In this exercise we search among 8 crystals of space group P-3m1 that contain oxygen for one whose minimum direct gap is 2.6 eV within 0.1 eV. Each candidate is calculated in turn with PBE+U in GPAW 26.7.0. The calculations were done on structures relaxed beforehand with a separate method, PBE.

The table below gives the mean atomic mass of each candidate, which is known in advance.

| candidate | mean atomic mass (u) |
|---|---|
| K3Cr2AgO8 | 32.65 |
| K3LiCr2O8 | 25.44 |
| ScAlCu2O4 | 32.88 |
| AlInCu2O4 | 41.61 |
| K3NaCr2O8 | 26.59 |
| GaInCu2O4 | 46.95 |
| AlGaCu2O4 | 35.97 |
| K3Cr2CuO8 | 29.49 |

Earlier results for crystals of space group P-3m1 that contain oxygen show that mean atomic mass and minimum direct gap mostly move in opposite directions, so that a higher mean atomic mass tends to go with a smaller value of minimum direct gap. We use this to guide the choice among the candidates. Beginning with GaInCu2O4, we find 1.4 eV. Since the result is too low, we choose ScAlCu2O4, whose mean atomic mass of 32.88 u is lower. The calculation gives 2.8 eV. The straight line through the two latest results meets the target at a mean atomic mass of about 34.89 u. Among the remaining crystals AlGaCu2O4, with 35.97 u, is closest, and its result is 2.6 eV. With this result the search ends, since the crystal matches the target of 2.6 eV.